### A crystal with the chosen band gap among crystals of three elements

This entry searches 10 crystals of three elements for one with a band gap of 1.065 eV, allowing 0.070 eV. I calculate candidates in turn with r2SCAN, using VASP 6.6.1. All structures had first been relaxed using PBEsol.

For all candidates the mean atomic mass is known in advance:

| candidate | structure | mean atomic mass (u) |
|---|---|---|
| Sc3GaN4 | P-6m2 | 32.58 |
| K4CdAs2 | R-3m | 59.81 |
| YGaN2 | Pmc2_1 | 46.66 |
| GaIn2Sb3 | P3m1 | 110.77 |
| BaBiO3 | R-3 | 78.86 |
| Co3Ni3Cu2 | P-4m2 | 60.00 |
| Al4CuRh | I422 | 45.73 |
| TaVO5 | Pmn2_1 | 44.56 |
| Ta4Co7Ag | C2/m | 103.68 |
| Hg4CI4 | I4/mmm | 146.89 |

For crystals of three elements, those whose mean atomic mass is higher have mostly had a band gap that is smaller, according to earlier results. That guides which candidate comes next. Starting with Hg4CI4, the band gap is 0.000 eV. Below target. The next choice is Ta4Co7Ag, with a lower mean atomic mass of 103.68 u, giving 0.000 eV. The result is below the target. I turn to a crystal with a lower mean atomic mass, K4CdAs2 (59.81 u), which gives 1.020 eV. So this is the crystal that fits the target of 1.065 eV. The search ends after three runs.